We look for the shear strain between [100] and [010] that brings the minimum direct gap of K2NbSbO6 (Amm2) to 1.44 eV, with a tolerance of 0.01 eV, using vdW-DF2 calculations in SIESTA. The geometries come from an earlier relaxation with r2SCAN. The runs are restricted to 0, +1.5, +3 and +4.5 %, and no other settings can be used.

A first run at 0 % yields 1.48 eV. At the extreme setting the value is too high. With no setting further out to try, the search has to continue on the opposite side, and +3 % is the next candidate. Its result is 1.42 eV.

A straight line through the last two runs reaches the target at about +2.0 %. The nearest available setting is +1.5 %, which gives 1.47 eV. Between +1.5 % and +3 % the result passes through 1.44 eV, but neither setting gives a value within the tolerance. The nearer one is +3 %, with 1.42 eV. On a straight line between the two results, the target would sit at approximately +2.4 %.